### Maximum zone-centre phonon frequency without LO shift of crystals that contain molybdenum and selection of a candidate

A crystal with a maximum zone-centre phonon frequency without LO shift of 871.3 cm⁻¹, within a tolerance of 30.0 cm⁻¹, is sought among 10 crystals that contain molybdenum. Calculations are performed one crystal at a time, with PBE in Quantum ESPRESSO. The following values of mean nearest-neighbour distance were taken from earlier calculations on the candidates.

```
candidate,structure,mean nearest-neighbour distance (Å)
HfMoPbO6,F-43m,2.0431
BaHfMoO6,F-43m,2.0559
W2Mo,P-3m1,2.7495
TaMo,Cmmm,2.7639
NbMoCN,P6_3mc,2.1931
MoSb,WC type,2.7423
NbMo2,Fmmm,2.7270
Ba2NiMoO6,Fm-3m,2.1461
Ba2CoMoO6,Fm-3m,2.1506
TiMo,Cmmm,2.6792
```

In earlier results for crystals that contain molybdenum, the mean nearest-neighbour distance and the maximum zone-centre phonon frequency without LO shift mostly move in opposite directions: a larger mean nearest-neighbour distance goes with a lower maximum zone-centre phonon frequency without LO shift. This trend is used in selecting the next candidate.

Starting with NbMo2, a value of 227.8 cm⁻¹ was obtained. To bring the value up, the next pick had a smaller mean nearest-neighbour distance. It was HfMoPbO6, whose mean nearest-neighbour distance was 2.0431 Å, and the result was 883.8 cm⁻¹. The result lies within the tolerance, and the crystal is taken as the one that was looked for.